**Locating a required band gap among crystals of space group R3 that contain sulfur**

Exercise: which of 9 crystals of space group R3 that contain sulfur has a band gap of 0.257 eV, within 0.050 eV? The band gap is calculated with PBEsol in Quantum ESPRESSO, one candidate at a time. Below, formation energy for each candidate, taken from earlier calculations.

\begin{tabular}{lr}
\hline
candidate & formation energy (eV/atom) \\
\hline
Li2TaNbS6 & -1.061 \\
Al3GaS6 & -0.974 \\
ScAlGa2S6 & -1.021 \\
ZrCdAu6Se3S3 & -0.251 \\
ZrCdAu6S6 & -0.288 \\
Li2Nb2S3O3 & -1.665 \\
Li2TaVS6 & -0.909 \\
ScAl2GaS6 & -1.151 \\
Li2TaOsS6 & -0.692 \\
\hline
\end{tabular}

Guide: in earlier results for crystals of space group R3 that contain sulfur, the band gap is mostly smaller where the formation energy is higher. We start with Li2Nb2S3O3: 0.652 eV. Too high, so the next pick has a higher formation energy: ScAl2GaS6, -1.151 eV/atom, giving 1.399 eV. The result for ScAl2GaS6 moved away from the target, against the rule of thumb, so formation energy is not all that counts. The search goes on. Since the value is too high, ZrCdAu6S6 follows, its formation energy being higher at -0.288 eV/atom. It yields 0.565 eV. This is too high, so a crystal with a higher formation energy comes next: ZrCdAu6Se3S3, with a formation energy of -0.251 eV/atom. It gives 0.263 eV. This crystal meets the tolerance and ends the search.